To find the share of In replaced by Al that brings the lattice parameter a of GaIn3N4 (Pm) to 5.084 Å (tolerance 0.030 Å), we ran a series of PBE calculations in VASP. Within this study, runs can be made at 0, 33.3, 66.7 and 100 % and at no other setting.

A first calculation at 0 % results in 5.658 Å.
66.7 % was tried next, because the first run, made at the end of the range of settings, gave a value that was too high and left candidates on one side only. It gave 5.288 Å.
Continuing beyond the previous setting to 100 % gives 5.082 Å.
The result agrees with the target of 5.084 Å within the tolerance, so the search stopped here.